The task is to determine the share of S replaced by Se that brings the band gap of Al2CdS4 (spinel) to 1.902 eV ± 0.050 eV, by calculations with PBE+D3(BJ) in CP2K. Relaxation of the structures was done separately, with LDA, before the present calculations. Results can be obtained at 0, 37.5, 62.5, 87.5 and 100 %, but not at intermediate settings.

Run one is made at 0 % and gives 2.619 eV. A value too high at the extreme setting leaves settings on one side only. Of these, 62.5 % comes next. Its result is 1.743 eV. The target is bracketed by the runs at 0 % and 62.5 %. The run at 37.5 %, which lies between them, gives 1.875 eV. With 1.875 eV at 37.5 %, the requirement is satisfied. In total, three runs were made. By interpolation between the runs, the value of exactly 1.902 eV falls at about 36.1 %.